This section follows a search for the strain along [100] under uniaxial stress that gives AlH3 (Pnnm) a maximum zone-centre phonon frequency without LO shift of 1966.35 cm⁻¹, within 5.00 cm⁻¹, the maximum zone-centre phonon frequency without LO shift being calculated with PBEsol in VASP. The search is confined to the settings -1, 0, +1 and +2 %, since these are the only ones at which a run can be made.

Starting at 0 %, one obtains 2024.23 cm⁻¹.
The value so far lies above the target, but one run alone does not reveal the direction in which to move, so a second is made at −1 %, giving 2058.32 cm⁻¹.
A straight line through the last two runs reaches the target at about +1.7 %. The nearest available setting is +2 %, which gives 1965.13 cm⁻¹.
This meets the target: at +2 % the result is 1965.13 cm⁻¹, after three runs in all.